Searching crystals that contain oxygen for a target minimum direct gap

This search covered 13 crystals that contain oxygen and sought a minimum direct gap of 6.393 eV, within 0.200 eV. Each candidate was calculated individually with r2SCAN using GPAW 26.7.0.

The mean nearest-neighbour distance of each candidate, known from earlier calculations, is listed below.

```
candidate   structure  mean nearest-neighbour distance (Å)
RbSrCO3F        P-6m2                               1.8459
MgCO3            R-3c                               1.4491
HfTiO4       I4_1/amd                               1.8503
Ca3ZnO4          Cmmm                               2.3095
SrPbO3         I4/mcm                               2.2433
PbTiO3           Imma                               2.1078
ZrHfO4           R-3m                               2.1911
TaNbO5         Pmc2_1                               1.8449
Sr2MgSi2O7    P-42_1m                               1.8112
Mg3ZnO4        P4/mmm                               2.1033
SrCaZr2O6        Imm2                               2.1506
LiBO2          P2_1/c                               1.4981
KScHf2O6       P4/mmm                               2.1744
```

The selection relied on a trend observed earlier for crystals that contain oxygen: where the mean nearest-neighbour distance was larger, the minimum direct gap was mostly smaller.

The search started with Sr2MgSi2O7 and obtained 5.562 eV.

As the result was too low, LiBO2 followed, with a smaller mean nearest-neighbour distance of 1.4981 Å. It gave 6.254 eV.

This value fell within the tolerance, so the crystal was accepted and the search was concluded.